Target: a mean nearest-neighbour distance of 2.38 Å for CaF2 (fluorite), within 0.01 Å. The biaxial strain in the (001) plane is varied, and each run is calculated with LDA in CP2K. Only the settings 0, +1.5, +3 and +4.5 % are accessible to the calculations.

Starting at +1.5 %, the result is 2.34 Å.

The result so far is too low. The search continues on the side indicated by the fact that stretching a crystal usually moves its atoms apart, with +4.5 % giving 2.38 Å.

This lies within the tolerance, and the search is complete.